The task is to find the strain along [001] under uniaxial stress at which MnCoNi6 (Pmm2) has a volume per atom of 11.319 Å³, to within 0.010 Å³. The calculations use MEAM in LAMMPS. The choice of settings is limited to 0, +1.5, +3 and +4.5 %.

The search begins at +4.5 %, with a result of 11.385 Å³.

It is known that stretching a crystal usually gives it more volume. The value so far is too high, so the next run uses +3 %, with a result of 11.312 Å³. The value is close enough to the target, so the search ends after two runs.